At which biaxial strain in the (100) plane does the band gap of Mg3AsP (Cmme) come to 1.179 eV, within 0.010 eV? This is determined with HSE06@PBE in GPAW. The crystal structures had been relaxed beforehand with PBE. No settings other than -3, -2, -1 and 0 % were considered in the runs.

Starting at -2 %, a value of 1.357 eV is obtained.

The value is too high. Since one run does not show which way to go, a second run is made at 0 %, giving 1.174 eV.

With this, the tolerance is satisfied. In total, two runs were made.